The question is at what share of In replaced by Ga the lattice parameter a of AlIn4As5 (Cm) equals 7.20 Å, give or take 0.02 Å. Each run is a PET-OMat-S calculation in UPET. Calculations can be done at 0, 37.5, 62.5, 87.5 and 100 % and at no other setting.

The search begins at 0 %, with a result of 7.47 Å. We started at the end of the range, and the result came out too high. That leaves settings on one side only. Next is 62.5 %, which gives 7.21 Å. This meets the target, and we stop.